## Which strain along the line at right angles to a shortest lattice vector under uniaxial stress gives HfTaSe4 (single layer) the right mean nearest-neighbour distance

We want to find the strain along the line at right angles to a shortest lattice vector under uniaxial stress at which HfTaSe4 (single layer) has a mean nearest-neighbour distance of 2.622 Å, give or take 0.001 Å. To get there, we run PET-OMat-S in UPET. The runs are limited to -2, -1, 0, +1 and +2 %, with nothing in between.

First try: 0 %, which gives 2.629 Å.

The value so far is too high, and we know that stretching a crystal usually moves its atoms apart. That points us to −1 %, which gives 2.626 Å.

A linear estimate based on the last two runs says about −2.3 %. The nearest setting we have is −2 %, giving 2.622 Å.

This is close enough to 2.622 Å, within the tolerance, so the search is done after three runs.